Screening crystals that contain silicon for a wanted density of states near the Fermi level

Target: a density of states near the Fermi level of 0.613 states/eV per atom, within 0.007 states/eV per atom, for one of 8 crystals that contain silicon. Calculations are done one at a time with vdW-DF-cx in Quantum ESPRESSO.

Known mean atomic masses of the candidates:

| candidate | structure | mean atomic mass (u) |
|---|---|---|
| Ta2SiGe | Pmmm | 116 |
| YPd2Si2 | I4/mmm | 72 |
| YFe2Si2 | I4/mmm | 51 |
| CaNi2Si2 | I4/mmm | 43 |
| CaAu2Si2 | I4/mmm | 98 |
| Hf2SiGe | Pmmm | 114 |
| YNi2Si2 | I4/mmm | 52 |
| YSi2 | P6/mmm | 48 |

Earlier results for crystals that contain silicon show that those with a higher mean atomic mass mostly have a lower density of states near the Fermi level. This guides the choice. For YPd2Si2, taken first, the density of states near the Fermi level is 0.492 states/eV per atom. To bring the value up, YFe2Si2 is chosen (mean atomic mass 51 u, lower). Result: 0.877 states/eV per atom. Since the value is too high, a crystal with a higher mean atomic mass is chosen next. This is YNi2Si2, with 52 u, and it gives 0.610 states/eV per atom. This crystal fits the target, and the search ends after three runs.